The search covers 13 films that contain copper and looks for a surface energy of 0.51 J/m² ± 0.05 J/m². Each candidate gets its own PBE calculation in CP2K.

Earlier calculations give the mean nearest-neighbour distance of each candidate:

```
candidate       crystal structure    film  mean nearest-neighbour distance (Å)
AlNiCu(100)                  I4mm   7.3 Å                                2.457
Cu2Pd5(100)                  C2/m  10.9 Å                                2.637
CuAg2Sn(010)               P2_1/m   9.3 Å                                2.753
TiCu(001)                  P4/nmm  11.9 Å                                2.602
Al4CuPt(101)               P4/mmm  13.4 Å                                2.511
InCuSe2(110)                I-42d   6.2 Å                                2.452
TiAl3CuPt(010)               Amm2   7.4 Å                                2.610
Al2NiCu(110)               P4/mmm   6.1 Å                                2.498
ScCuS2(11-20)                P3m1   7.4 Å                                2.320
CuF2(001)                  P2_1/c  11.7 Å                                1.917
AlCuS2(110)                 I-42d   7.5 Å                                2.237
LaCuO2(11-20)                R-3m   7.7 Å                                1.947
TiCuO2(11-20)                R-3m   7.3 Å                                1.919
```

Among films that contain copper, earlier results show that a larger mean nearest-neighbour distance mostly goes with a higher surface energy. This guides the choice. The first candidate is AlNiCu(100), with a surface energy of 1.87 J/m². Since the value is too high, we choose CuF2(001), whose mean nearest-neighbour distance is smaller at 1.917 Å. Its result is 0.51 J/m². This crystal meets the target of 0.51 J/m². The search ends after two runs.